# Searching among crystals that contain tantalum for a target Debye temperature

Which of 12 crystals that contain tantalum has a Debye temperature of 167.88 K, within 10.00 K? To answer this, the Debye temperature was calculated one candidate at a time using PET-OMAD-S in UPET.

The volume per atom of each candidate is already known from earlier calculations and is listed in the table below.

| candidate | structure | volume per atom (Å³) |
|---|---|---|
| TaC | WC type | 11.318 |
| ZrTaC2 | P4/mmm | 11.705 |
| TaV4 | C2/m | 13.941 |
| TaW7 | Im-3m | 15.904 |
| TaNbIr6 | P-6m2 | 14.589 |
| Ta2VC3 | Immm | 10.302 |
| TaNbN2 | P4/mmm | 10.480 |
| Hf3Ta2N5 | C2/m | 10.976 |
| Ta2WN3 | P-6 | 11.029 |
| Li2TaNbSe6 | R-3 | 20.762 |
| YTaO4 | P2/c | 12.100 |
| Ta10NbV | C2/m | 17.316 |

For crystals that contain tantalum, earlier results indicate that a larger volume per atom usually goes together with a lower Debye temperature. This helped in deciding which candidate to try. I started with TaNbIr6, and its Debye temperature comes out as 396.33 K. Since the result is too high, I chose a crystal with a larger volume per atom next, namely Ta10NbV (17.316 Å³), and it gives 172.11 K. This is close enough to the target of 167.88 K, so this crystal is the one that was sought, found after two runs.